### Finding the pressure that gives AlAg (Cmmm) a chosen mean nearest-neighbour distance

The question here is at which pressure the mean nearest-neighbour distance of AlAg (Cmmm) reaches 2.6686 Å, within 0.0030 Å. I answered it with PET-OMAD-S calculations in UPET 0.3.1. We were limited to runs at 0, 2.5, 5 and 10 GPa.

At 0 GPa, the first run gives 2.7027 Å. So far the result is too high. Since pressure usually brings the atoms closer together, the next setting should be 2.5 GPa. The run with 2.5 GPa gives 2.6840 Å. I drew a straight line through the last two results. It meets the target at about 4.6 GPa. The nearest setting is 5 GPa, which gives 2.6670 Å. This value is close enough to 2.6686 Å. No further runs are needed.